Our question is simple to state: what strain along [1-100] under uniaxial stress brings the minimum direct gap of MgO (wurtzite) to 5.87 eV, to within 0.01 eV? Calculations with PBE0@PBE in GPAW will tell us. The structures used here were relaxed beforehand with PBEsol, another method. Runs are available at -2.4, -1.6, -0.8 and 0 % and at no other settings.

A first calculation at 0 % yields 5.79 eV.

The value from the first run, made at the end of the range, is too low. The remaining settings all lie on one side, so −0.8 % comes next. It yields 5.83 eV.

From a linear estimate through the last two runs we get about −1.60 %, so we run at the nearest available setting, −1.6 %. It gives 5.87 eV.

This is within the tolerance of the target, so the search ends here after three runs.